### Selecting from crystals that contain zinc by lattice thermal conductivity at 300 K

The question here is which of 12 crystals that contain zinc has a lattice thermal conductivity at 300 K of 19.28 W/(m K), within 1.00 W/(m K). The lattice thermal conductivity at 300 K is calculated one candidate at a time with PET-OMAD-S+D3(BJ) in UPET 0.3.1.

Earlier calculations provide the transverse speed of sound for every candidate, as summarised below.

```
candidate         transverse speed of sound (km/s)
MgZn5S6 (Pmm2)                                2.72
Zn2SiGeAs4 (I-4)                              2.80
MgZnSe2 (P6_3mc)                              2.03
MgZnHgS3 (P3m1)                               1.97
Zn2SiGeP4 (I-4)                               3.58
ZnO (wurtzite)                                2.49
Zn5Te2Se2S (R3m)                              2.17
MgZn5Se6 (Pmm2)                               2.19
ZnBeS2 (Pmc2_1)                               3.56
Zn2SiGeSb4 (I-4)                              2.22
Zn3Te2Se (Imm2)                               2.04
MgZn5Te6 (Pmm2)                               1.91
```

For crystals that contain zinc, previous results indicate that the lattice thermal conductivity at 300 K is mostly higher where the transverse speed of sound is higher. This trend is used to choose candidates. We start with Zn5Te2Se2S, which gives 8.71 W/(m K). The result lies below the target. We therefore move to a higher transverse speed of sound and calculate MgZn5S6 (2.72 km/s), which yields 18.73 W/(m K). The search is complete after two runs, with this crystal as the result.